### Search for a target lattice parameter a among crystals with the Heusler structure

Calculations with PET-OMat-S in UPET are used to identify, among 10 crystals with the Heusler structure, a crystal with a lattice parameter a of 5.8457 Å, within 0.0400 Å. Candidates are taken one at a time.

The table below lists each candidate together with its mean atomic mass, which is already known.

```
candidate  mean atomic mass (u)
LiAl2Pd                    41.8
LuInCu2                   104.2
TbGaAg2                   111.1
AlCo2Ru                    61.5
In2NiAg                    99.1
Sr2LuIn                   116.3
Zr2HfGa                   107.7
TiInNi2                    70.0
Ni2CuSn                    74.9
MnGaPt2                   128.7
```

In selecting candidates, use was made of the observation that crystals with the Heusler structure with a higher mean atomic mass mostly have a larger lattice parameter a, according to earlier results.

The first calculation, for Zr2HfGa, yields a lattice parameter a of 6.9030 Å.

The value exceeds the target. The next candidate therefore has a lower mean atomic mass: AlCo2Ru, at 61.5 u, which gives 5.8416 Å.

Its value lies within the tolerance, and it is thus the crystal sought.